The task is to find, among 12 crystals that contain tungsten, the one with a density of 18.9 g/cm³ within 0.4 g/cm³. Calculations with PBEsol in GPAW 26.7.0 treat the candidates one by one. The following table lists the mean atomic mass of each candidate, which is already known.

```json
[
  {"candidate": "SrW2O6 (P-31m)", "mean atomic mass (u)": 61},
  {"candidate": "TaW (Cmmm)", "mean atomic mass (u)": 182},
  {"candidate": "FeW (CsCl type)", "mean atomic mass (u)": 120},
  {"candidate": "TaW2 (I4/mmm)", "mean atomic mass (u)": 183},
  {"candidate": "ZrTi2WSi4 (Pmmm)", "mean atomic mass (u)": 60},
  {"candidate": "WC (WC type)", "mean atomic mass (u)": 98},
  {"candidate": "WMoSi2Ge2 (Aem2)", "mean atomic mass (u)": 80},
  {"candidate": "WN (P6_3/mmc)", "mean atomic mass (u)": 99},
  {"candidate": "NbWSiGe (Pmm2)", "mean atomic mass (u)": 94},
  {"candidate": "TaW2CN2 (P-6m2)", "mean atomic mass (u)": 98},
  {"candidate": "W2MoSi4Ge2 (C2)", "mean atomic mass (u)": 80},
  {"candidate": "WMo3 (R-3m)", "mean atomic mass (u)": 118}
]
```

In earlier results for crystals that contain tungsten, the density is mostly higher when the mean atomic mass is higher. The candidates are chosen with this in mind.

TaW comes first and gives 18.3 g/cm³. The value is too low, so TaW2, with a higher mean atomic mass of 183 u, comes next and gives 18.7 g/cm³. This crystal meets the target of 18.9 g/cm³, so no further candidate follows.